**Surface energy as a selection criterion for films that contain cadmium**

From a set of 12 films that contain cadmium, a crystal with a surface energy of 1.21 J/m², allowing a deviation of 0.03 J/m², is to be found. Each candidate is calculated individually in SevenNet at the SevenNet-l3i5 level. Earlier calculations provide the mean nearest-neighbour distance for each candidate. These values are collected below.

```
candidate        crystal structure    film  mean nearest-neighbour distance (Å)
MgZnCdO3(11-20)               P3m1   9.4 Å                                 2.05
Zn2CdS3(100)                Cmc2_1   5.9 Å                                 2.33
Zn4CdSe5(100)                I-4m2   8.2 Å                                 2.46
HgCdTe2(11-20)                P3m1   4.6 Å                                 2.77
CdO(001)                 rock salt   9.4 Å                                 2.37
CdHgS2(11-20)                 P3m1   6.3 Å                                 2.51
ScInCdO4(11-20)                R3m   7.0 Å                                 2.09
ZnCdHgTe3(010)                Imm2   9.0 Å                                 2.73
CaCdF4(100)                   C2/m   6.2 Å                                 2.35
MgZn2CdTe4(010)                 Cm  11.2 Å                                 2.69
CdPtPb(100)                 P4/nmm  14.2 Å                                 2.81
ZnCdTeSe(11-20)                R3m   6.6 Å                                 2.54
```

Among films that contain cadmium, earlier results show that the surface energy is mostly lower where the mean nearest-neighbour distance is larger. The candidates are chosen with this in mind. A first calculation is made for MgZn2CdTe4(010), yielding 0.22 J/m². A smaller mean nearest-neighbour distance is sought in the next candidate because the last result lies below the target. This leads to MgZnCdO3(11-20), with 2.05 Å, which gives 1.22 J/m². This is within the tolerance around the target of 1.21 J/m², so this crystal is the one sought. The search is ended after two runs.